**Finding the biaxial strain in the (001) plane that gives Zn3CdO4 (Pm) a target in-plane stress**

Which biaxial strain in the (001) plane brings the in-plane stress of Zn3CdO4 (Pm) to 2.1 GPa, within 0.4 GPa? The answer is sought with PBE in the unnamed plane-wave code. Calculations are available only at the following settings: -3, -1.5, +1.5 and +3 %.

The first run, at -3 %, gives -4.4 GPa. So far the result is too low. It is known that more stretching needs more tensile stress. The search therefore continues with +1.5 % and obtains 2.3 GPa. That falls within the tolerance, which ends the search. It took two runs in total. Interpolating between the runs puts the exact value of 2.1 GPa at about +1.37 %.